**Search over the pressure for a target volume per atom of Al2Co (Cmmm)**

The question was at which pressure Al2Co (Cmmm) would have a volume per atom of 12.14 Å³, to within 0.05 Å³. Calculations with LDA in Quantum ESPRESSO were used to answer it. For this question, the available settings were 0, 5, 10 and 15 GPa, and each run used one of these values.

The first run, at 15 GPa, gave 11.23 Å³. At this point the value was too low. From physics, pressure lowers the volume per atom. Following this, 5 GPa was run next and gave 11.81 Å³. A linear estimate from the last two runs put the target at about −0.7 GPa. The closest setting available was 0 GPa, and the run there gave 12.16 Å³. The result was within the tolerance, and the search ended here after three runs.